## Step by step: setting the strain normal to the plane of Sr2TiMnO6 (P4/mmm) with the biaxial strain in the (001) plane

Here we search for the biaxial strain in the (001) plane that gives Sr2TiMnO6 (P4/mmm) a strain normal to the plane of 1.027 %, to within 0.100 %. The calculations are done with PBEsol, using GPAW. Only the following settings are open to us for calculations: -1.6, -0.8, +0.8 and +1.6 %. Any answer must come from one of these.

To start, we run the calculation at +1.6 %. It gives −0.928 %. At this point the result is too low. Here a basic fact helps us: a crystal that is stretched in a plane usually gets thinner across it. Following it, we choose +0.8 % for the next run and obtain −0.472 %.

A straight line through the last two runs reaches the target at about −1.83 %. The nearest setting available is −1.6 %, and it gives 0.999 %. We have reached 1.027 % within the tolerance, and the search ends here.